# Which pressure brings the lattice parameter c of CoNiPt2Si4 (Pm) to a set value

For CoNiPt2Si4 (Pm), the lattice parameter c is to be brought to 5.8280 Å, within 0.0030 Å, by choosing the pressure. Calculations with PBEsol in GPAW at different settings settle the question. Calculations are available only at 0, 1.5, 3 and 6 GPa, so the answer has to be chosen from among these settings.

Starting at 0 GPa, the result is 5.8422 Å. We know that pressure usually shortens the lattice parameters. With the value so far too high, this tells us to continue with 3 GPa, and that run yields 5.8129 Å.

A linear estimate based on the last two runs gives about 1.5 GPa. The nearest possible setting, 1.5 GPa, yields 5.8276 Å. Since this lies within the tolerance of the target value, we stop here, having made three runs in total.